The task is to find, among 9 crystals of space group Pmmm that contain palladium, one with a density of states near the Fermi level of 1.30 states/eV per atom, give or take 0.04 states/eV per atom. Candidates are calculated one by one with LDA in VASP. Earlier calculations already give the volume per atom of each candidate, as the table below shows.

| candidate | volume per atom (Å³) |
|---|---|
| CoNi4PdPt2 | 11.89 |
| Fe2PdPt | 12.91 |
| Ni3Pd | 11.20 |
| Fe2Ni2Pd3Rh | 12.44 |
| Pd3PbS4 | 20.38 |
| FeNi4PdPt2 | 11.99 |
| MnFe2Ni2Pd3 | 12.02 |
| MnFeCo3Pd3 | 11.92 |
| LiCdAu2Pd4 | 15.01 |

Looking at earlier results for crystals of space group Pmmm that contain palladium, a larger volume per atom generally comes with a lower density of states near the Fermi level. This trend, limited to crystals of space group Pmmm that contain palladium, shapes the search.

1. First up is MnFe2Ni2Pd3: its density of states near the Fermi level comes out at 1.14 states/eV per atom.
2. The last result is too low. Going to a smaller volume per atom means Ni3Pd, with 11.20 Å³, and its result is 1.68 states/eV per atom.
3. A straight line through the last two results puts the target at a volume per atom of about 11.78 Å³. The nearest of the remaining candidates is CoNi4PdPt2, at 11.89 Å³, and it gives 1.49 states/eV per atom.
4. The last result is too high. Going to a larger volume per atom means FeNi4PdPt2, with 11.99 Å³, and its result is 1.27 states/eV per atom.

This is the crystal being sought, so the search ends here.